## Finding the biaxial strain in the (001) plane that gives Zr4ZnPt (C2/m) the wanted density

This page tracks a search: what biaxial strain in the (001) plane brings the density of Zr4ZnPt (C2/m) to 8.66 g/cm³, to within 0.01 g/cm³? The calculations use PBEsol in VASP. Only -1, 0, +1 and +2 % are available as settings for the runs.

At 0 %, the first calculation yields 8.85 g/cm³. With the value too high, we turn to +1 %, because stretching a crystal usually lowers its density. This run gives 8.75 g/cm³. From the last two runs, a linear estimate gives about +1.9 %. The nearest setting we can use is +2 %, and it gives 8.66 g/cm³. This meets the target of 8.66 g/cm³ within the tolerance, which ends the search after three runs.